The aim is to find, among 9 point defects in crystals that contain boron, one with a maximum gap near the Fermi level of 0.45 eV, within 0.04 eV. Candidates are calculated one after another with LDA in GPAW 26.7.0. The table below gives the change in volume per atom of every candidate, taken from earlier calculations.

```
candidate  crystal structure                      defect  change in volume (%)
Al3BAs4                  R3m  Ga-doped, cell of 32 atoms                   0.0
AlBAs2                   R3m   S-doped, cell of 28 atoms                  -1.9
AlBO3                   R-3c                     16.7% P                  18.0
Al3BN4                 P-43m  Hg-doped, cell of 32 atoms                   6.0
CuBS2                  I-42d                      25% Zn                   1.1
B3SbAs2                 Imm2  Te-doped, cell of 30 atoms                   1.9
Ga5BP6                  P3m1   S-doped, cell of 36 atoms                   0.1
B2SbAs                   R3m  Ge-doped, cell of 28 atoms                   3.7
BP               zinc blende   S-doped, cell of 54 atoms                  -0.2
```

Earlier results for point defects in crystals that contain boron show that those with a larger change in volume per atom mostly have a larger maximum gap near the Fermi level. This guides the choice of the next candidate. The search starts with S-doped Ga5BP6, which gives 0.51 eV. The value lies above the target, so the next candidate needs a smaller change in volume per atom. S-doped BP, with -0.2 %, gives 1.09 eV. The value for S-doped BP moved the wrong way. The rule of thumb based on the change in volume per atom is only a guide, and the search continues. Since the value is too high, S-doped AlBAs2 is chosen next for its smaller change in volume per atom, -1.9 %. It gives 0.43 eV. This is the crystal the search was aiming for.